### Candidates with a given density from crystals that contain silicon

This section looks for a crystal among 15 crystals that contain silicon whose density is 3.81 g/cm³, within 0.10 g/cm³. Candidates are calculated one after another with PBE in the unnamed plane-wave code.

For each candidate, the table gives the mean atomic mass, which is known beforehand.

```
candidate     structure  mean atomic mass (u)
MoSi7             P-6m2                    37
Hf2Si3             Cmmm                    88
SiC              P3_221                    20
SiAs3             F-43m                    63
SiSn4              I4/m                   101
SiGe2       cubic Laves                    58
KSiSe3           I4/mcm                    61
PdWSi5             Cmmm                    62
CrSiS              P4mm                    37
Ti2Si3             R-3m                    36
Mo3Si              Cmmm                    79
Si2C3             P-6m2                    18
Yb2Be2SiS2         Immm                    65
Si2I             P4/mmm                    61
Si5C             P6/mmm                    25
```

Guided by earlier results for crystals that contain silicon, the search assumes that a higher mean atomic mass mostly means a higher density.

The search begins with Si2I, which gives 4.26 g/cm³.

The result exceeds the target. Moving to a lower mean atomic mass, the next candidate is SiGe2 (58 u), which gives 4.97 g/cm³.

The result for SiGe2 moved away from the target, against the rule of thumb, so mean atomic mass is not all that counts. The search goes on. Since the value is above the target, a candidate with a lower mean atomic mass is chosen: MoSi7, at 37 u. Its result is 3.76 g/cm³.

That makes it the crystal sought, and the search stops after three runs.